# The biaxial strain in the (001) plane needed for a chosen Fermi velocity in YNbZnPt (Pm)

Target: a Fermi velocity of 2.47 ×10⁵ m/s for YNbZnPt (Pm), with a tolerance of 0.02 ×10⁵ m/s. We vary the biaxial strain in the (001) plane and calculate each case with PBE in GPAW 26.7.0. The settings we can actually compute are -1, -0.5, 0, +0.5 and +1 %, and no others.

Run one, at +1 %: 2.62 ×10⁵ m/s. The first run used an end of the available range and gave a value above the target. Only settings on one side remain, so +0.5 % is run next. It gives 2.54 ×10⁵ m/s. A linear estimate through the last two runs points to about +0.06 %. We run the nearest setting, 0 %, and obtain 2.47 ×10⁵ m/s. That lands within the tolerance around the target 2.47 ×10⁵ m/s, and we stop.